A target minimum direct gap among crystals of space group P3m1

The aim is to find, among 11 crystals of space group P3m1, a crystal whose minimum direct gap comes to 3.4 eV within 0.1 eV. The minimum direct gap of one candidate at a time is calculated with r2SCAN in VASP. The calculations start from crystal structures that had previously been relaxed with PBE.

Each candidate's mean atomic mass was already known, and these values are collected below.

<table>
<tr><th>candidate</th><th>mean atomic mass (u)</th></tr>
<tr><td>Cs3BiSbCl9</td><td>74.89</td></tr>
<tr><td>Si2Sn</td><td>58.29</td></tr>
<tr><td>Cd4Te2SeS</td><td>101.98</td></tr>
<tr><td>RbAgGeF6</td><td>42.22</td></tr>
<tr><td>Al2Ga3In3N8</td><td>44.98</td></tr>
<tr><td>Si5Ge7</td><td>54.07</td></tr>
<tr><td>HgZnTe2</td><td>130.29</td></tr>
<tr><td>Si2Ge</td><td>42.93</td></tr>
<tr><td>ZrTiGeO6</td><td>34.19</td></tr>
<tr><td>MgSn5O6</td><td>59.49</td></tr>
<tr><td>Ga6As5P</td><td>68.66</td></tr>
</table>

Since earlier results for crystals of space group P3m1 show that those with a higher mean atomic mass mostly have a smaller minimum direct gap, the mean atomic mass served as a guide in choosing the next candidate.

The search begins with Ga6As5P, and the calculation gives 0.8 eV. To bring the value up, the search turns to RbAgGeF6, which has a lower mean atomic mass of 42.22 u. Its result is 3.5 eV. With this the search ended, since this crystal meets the target of 3.4 eV, after two runs in total.